Which of 15 point defects in crystals that contain tellurium has a change in volume per atom of 0.9 %, within 0.1 %? We answer this one candidate at a time. Each calculation uses PBEsol in VASP.

Earlier calculations give the distance to the site's neighbours of each candidate. The table lists these values.

```
candidate    crystal structure                      defect  mean distance to neighbours (Å)
ZnCd2Te3                 I-4m2  Cu-doped, cell of 30 atoms                            2.571
GeSnTeSe                   R3m   S-doped, cell of 28 atoms                            2.518
MgZn2Te3                  P3m1  La-doped, cell of 24 atoms                            3.050
Re3MoTe4S4                 R3m   P-doped, cell of 24 atoms                            2.377
ReTe2                     Pa-3                    6.25% Bi                            2.826
MgHgTe2                    R3m  Ag-doped, cell of 28 atoms                            2.731
Zn4BeTe4Se                 R3m  Sb-doped, cell of 30 atoms                            2.993
Mg2Cd4TeSe5               P3m1  Zn-doped, cell of 48 atoms                            2.544
ZnGaInTe4                  I-4  Li-doped, cell of 35 atoms                            2.732
Ge4SnTe4Se                  Cm  Bi-doped, cell of 30 atoms                            2.937
Cd3Te2Se                  P3m1  Bi-doped, cell of 36 atoms                            2.824
Mg4TeS3                   P3m1   I-doped, cell of 32 atoms                            2.998
Hg2TeS                     R3m   I-doped, cell of 28 atoms                            3.050
Mg4TeSe3                 P-43m  Bi-doped, cell of 32 atoms                            2.846
Ga2HgTe4                   I-4  Zn-doped, cell of 35 atoms                            2.622
```

For point defects in crystals that contain tellurium, distances to the site's neighbours and changes in volume per atom mostly rise together in earlier results. So a larger distance to the site's neighbours points to a larger change in volume per atom. The choice follows this rule.

First candidate: Bi-doped Ge4SnTe4Se, with a change in volume per atom of −0.7 %. The value is too low. We choose La-doped MgZn2Te3, whose distance to the site's neighbours is larger, at 3.050 Å. It returns 3.3 %. The last two results define a straight line. It reaches the target at a distance to the site's neighbours of roughly 2.982 Å. The nearest candidate left is Sb-doped Zn4BeTe4Se, at 2.993 Å, which gives 2.1 %. The search is complete, with no crystal found. The bounds on the distance to the site's neighbours are 2.937 Å and 2.993 Å. They come from the results so far together with the guiding rule. Every untried candidate lies outside them. The closest result belongs to Sb-doped Zn4BeTe4Se, at 2.1 %.